For GaIn3Sb2As2 (Pmm2), a lattice parameter a of 4.41 Å is targeted, with a tolerance of 0.01 Å. The share of In replaced by Al is varied, and each setting is calculated with PBE+D3(BJ) in SIESTA. Only the settings 0, 33.3, 66.7 and 100 % are accessible in the calculations.

A first calculation is made at 66.7 %. It yields 4.28 Å. The result lies below the target. To find the direction, a second run follows at 100 %, giving 4.20 Å.

A linear estimate from the last two results points to about 13 %. The run at 0 %, the closest available setting, gives 4.41 Å. The result meets the target of 4.41 Å within the tolerance. No further run is needed, and the search ends after three runs.